We sought the share of As replaced by P at which InAs (zinc blende) had a bulk modulus of 68.1 GPa, within 0.8 GPa, and answered the question with GFN1-xTB in tblite. Only the settings 0, 25, 50, 75 and 100 % were open to calculation.

The value obtained in the first run, at 25 %, was 56.4 GPa. The value was too low. Since one run alone did not indicate the direction, a second one followed at 0 %, giving 52.7 GPa. The change had moved the value away from the target. The search therefore turned to the other side, at 50 %, which gave 60.3 GPa. The value had moved the right way but not far enough. The next run was made further along, at 100 %, and gave 68.0 GPa. It fell within the tolerance, so the search stopped at this point.